This page tracks a search among 12 crystals that contain arsenic. The goal is a Debye temperature of 263.34 K, give or take 9.00 K. Candidates are calculated one by one with PET-OMat-S in UPET. Earlier calculations cover the mean nearest-neighbour distance of each candidate. The values are collected in this table.

| candidate | mean nearest-neighbour distance (Å) |
|---|---|
| AlGa5As2N4 (Cm) | 2.052 |
| Hf2Ni8AsP3 (Amm2) | 2.313 |
| In4SbAsP2 (Pmm2) | 2.647 |
| Al3As2P (Cm) | 2.425 |
| Na3As (P6_3/mmc) | 2.966 |
| MgMn6Al2GaAs3 (P-6m2) | 2.558 |
| ZrAs (P6_3/mmc) | 2.712 |
| CoAgAs4 (P2_1/c) | 2.390 |
| AlIn5SbAs4P (Pm) | 2.615 |
| Al2InB3Sb5As (P1) | 2.336 |
| Li5MoAsPN (Pmmm) | 2.178 |
| VFeAs2 (P-3m1) | 2.440 |

In earlier results for crystals that contain arsenic, candidates whose mean nearest-neighbour distance is larger mostly have a Debye temperature that is lower. We rely on this when choosing.

The search begins with MgMn6Al2GaAs3, which gives 455.61 K. Too high. We move to a larger mean nearest-neighbour distance and try Na3As (2.966 Å). The result is 258.44 K. This is the crystal the search was after. It took two runs to find it.